# Screening crystals of space group I-42m by lattice parameter a

We search 15 crystals of space group I-42m for a lattice parameter a of 6.086 Å, within 0.090 Å, using PBEsol calculations in ABINIT, one candidate after another.

The following table gives the mean atomic mass, which is known in advance for all candidates:

| candidate | mean atomic mass (u) |
|---|---|
| TiAg4Se4 | 88.4 |
| K3TaO8 | 35.5 |
| AlGa3P4 | 45.0 |
| Ga3SbP4 | 56.9 |
| SrTi2PbO6 | 48.7 |
| Cs3TaO8 | 59.0 |
| Ba6SiGeO10 | 60.3 |
| NaAg2PS4 | 49.7 |
| KTi2BiO6 | 44.0 |
| Cu2AgAsSe4 | 78.2 |
| In4SbAs3 | 100.7 |
| Ga4SbAs2P | 72.7 |
| Ga4AsPN2 | 51.6 |
| Zr2HfTiO8 | 44.7 |
| KScTi2O6 | 27.6 |

The choice is guided by earlier results for crystals of space group I-42m, where a larger lattice parameter a is mostly found together with a higher mean atomic mass. As a first candidate, In4SbAs3 gives 6.199 Å. Too high. A lower mean atomic mass is needed, so Cu2AgAsSe4 (78.2 u) is next, giving 5.735 Å. From a linear estimate based on the last two results, the target lies near a mean atomic mass of 95.2 u. We take TiAg4Se4 (88.4 u) and get 6.088 Å. Here the search ends, since this is the crystal we wanted.